We ask at which biaxial strain in the (100) plane the minimum direct gap of Sc3Al2GaN6 (Amm2) reaches 2.05 eV, within 0.03 eV. PBEsol calculations in Quantum ESPRESSO 7.5 answer this. Calculations are available only at -2.4, -1.2, 0, +1.2 and +2.4 %.

The search begins at 0 %, with a result of 1.75 eV. The value lies below the target. A second run, at +1.2 %, gives 1.59 eV and shows the direction. A straight line through the last two runs reaches the target at about -2.2 %. The nearest available setting is -2.4 %. It gives 2.06 eV. The result lies within the tolerance. The search ends after three runs.

Below, the runs appear in the order in which they were carried out.

```
strain (%)  minimum direct gap (eV)
0                              1.75
1.2                            1.59
-2.4                           2.06
```